### Matching the transverse strain of LaNiSnH2 (P6_3/mmc) to a target value through the strain along [0001] under uniaxial stress

The strain along [0001] under uniaxial stress at which the transverse strain of LaNiSnH2 (P6_3/mmc) reaches 0.67 %, within 0.06 %, is sought by calculations with r2SCAN in the unnamed code. No settings other than -3, -1.5, +1.5 and +3 % were considered in the runs.

The first calculation, at +3 %, results in −0.64 %. The result is too low, and a crystal that is stretched in one direction usually shrinks across it. The next setting is therefore −1.5 %, for which 0.32 % is obtained.

A straight line through the last two runs reaches the target at about −3.1 %. The nearest available setting, −3 %, gives 0.64 %. This is within the tolerance, and the search is ended.